This search goes through 12 films with (110) faces to find an ionisation energy of 6.6 eV within 0.1 eV. The calculations use r2SCAN in VASP, one candidate at a time. The crystal structures had been relaxed beforehand with a different method, PBE. The band gap of each candidate is known from earlier calculations. The values are listed below.

| candidate | crystal structure | film | band gap (eV) |
|---|---|---|---|
| InBi(110) | zinc blende | 9.7 Å | 0.32 |
| CaO(110) | rock salt | 13.7 Å | 2.69 |
| NaAgO(110) | half-Heusler | 6.0 Å | 0.62 |
| BaCl2(110) | fluorite | 10.3 Å | 5.54 |
| HfSiO4(110) | I4_1/amd | 11.7 Å | 5.05 |
| NaAgSe(110) | – | 10 Å, Ag at the surface | 0.88 |
| K2IBr(110) | P4/mmm | 14.8 Å | 4.01 |
| GaSb(110) | zinc blende | 13.2 Å | 0.61 |
| HfGeTe4(110) | Cmc2_1 | 3.8 Å | 1.48 |
| MgCdO2(110) | P4/mmm | 11.5 Å | 0.89 |
| InAs(110) | zinc blende | 8.8 Å | 1.07 |
| Ba2YTaO6(110) | Fm-3m | 12.0 Å | 2.88 |

Earlier results are available for films with (110) faces. They show that the ionisation energy mostly rises with the band gap, so a larger band gap points to a higher ionisation energy. This guides the selection.

1. The first calculation, for K2IBr(110), gives 5.5 eV.
2. This result is too low, so the next candidate should have a larger band gap. It is BaCl2(110), with a band gap of 5.54 eV, and gives 6.6 eV.

This crystal is the one that was sought. Its value matches the target of 6.6 eV within the tolerance.